This memo records a search for the pressure at which Ga2CdS4 (I-4) has a volume per atom of 21.47 Å³, within 0.10 Å³, using PBEsol in VASP. The accessible settings are limited to 0, 1.5, 3 and 6 GPa.

The first run, at 0 GPa, gives 22.14 Å³. The current value is too high. Since pressure lowers the volume per atom, the next run uses 3 GPa. It gives 20.78 Å³.

By a linear estimate, the target lies at about 1.5 GPa. Running at the nearest available setting, 1.5 GPa, gives 21.40 Å³. The result meets the target of 21.47 Å³ within tolerance. The search ends after three runs.